Problem: which of 11 crystals that contain lead has a formation energy of -2.5310 eV/atom, within 0.0700 eV/atom? The formation energy is calculated with MACE-MPA-0+D3(BJ) in MACE, one candidate at a time.

Previous calculations provide the volume per atom of all candidates. They are collected in the following table.

| candidate | structure | volume per atom (Å³) |
|---|---|---|
| BaZr2PbO6 | Fm-3m | 14.9 |
| Sr2HfPbO6 | P4/mmm | 14.6 |
| Ca2ZrPbO6 | P4/mmm | 14.6 |
| Mg2Pb3SeS4 | R3m | 22.9 |
| Sr2HfPbO6 | Fm-3m | 14.6 |
| Hf2SiPbO8 | I-4m2 | 12.4 |
| CsPbI3 | cubic perovskite | 50.4 |
| PbTiO3 | I4/mcm | 12.3 |
| CsRbPb2Cl6 | P4/mmm | 36.4 |
| BaCu4PbO4 | I-4m2 | 15.7 |
| TiSnPb2O6 | Amm2 | 13.3 |

For crystals that contain lead, earlier results indicate that the formation energy is mostly higher where the volume per atom is larger. The choice of candidates follows this trend. For TiSnPb2O6, the first candidate, the calculated formation energy is -2.0621 eV/atom. Too high. Next is a crystal with a smaller volume per atom, namely PbTiO3 (12.3 Å³), which gives -2.4982 eV/atom. The result is within the tolerance, so this is the crystal that was looked for.